Among 11 crystals that contain silver, one with a mean nearest-neighbour distance of 2.664 Å, within 0.020 Å, is sought. Candidates are calculated one at a time with PET-MAD-S 1.6 in UPET.

The candidates, with their known mean atomic mass:

```
candidate   structure  mean atomic mass (u)
CuAg2Sn          Pmmn                 99.50
AgInTe2          R-3m                119.47
Ag4TeS           R-3m                 98.52
In3Ag7Au2        Amm2                124.46
AgPF4            Cmmm                 35.81
NiAgAsCl          R3m                 69.23
CuAg3Br4        P-43m                 88.35
InAgS2          I-42d                 71.70
Ca4Li2CdAg       R-3m                 49.31
Cu4AgSn         F-43m                 80.13
ZnAg3Pt4       I4/mmm                146.16
```

For crystals that contain silver, earlier results link a higher mean atomic mass mostly to a larger mean nearest-neighbour distance. The search uses this to choose candidates.

1. The search starts with CuAg2Sn, whose mean nearest-neighbour distance comes out as 2.853 Å.
2. This is too high, so a crystal with a lower mean atomic mass comes next: CuAg3Br4, with 88.35 u. It gives 2.543 Å.
3. By a straight line through the last two results, the target lies at a mean atomic mass of about 92.70 u. Ag4TeS (98.52 u) is nearest and yields 2.692 Å.

Search ended without a match after three runs. From the results and the search rule, the wanted crystal should have a mean atomic mass between 88.35 u and 98.52 u, but no untried candidate falls in that range. Closest result: Ag4TeS, at 2.692 Å.